My aim was to find the share of Ag replaced by Au for which the lattice parameter c of InAgIN (I2_12_12_1) comes to 5.4840 Å with an accuracy of 0.0100 Å. I did this with PBE+D3(BJ) in SIESTA. My calculations are limited to the settings 0, 25, 50, 75 and 100 %.

At 75 %, where I began, the value came out as 5.6062 Å.

The value was above the target, but with only one run I did not know in which direction to change the setting. I therefore tried 50 % next and got 5.5320 Å.

I drew a straight line through my last two results, which crosses the target near 34 %. The nearest setting available was 25 %, giving 5.5088 Å.

Since the change was in the right direction but too small, I continued to 0 % and got 5.4803 Å.

Since this lies within the tolerance, I took it as the final result and stopped.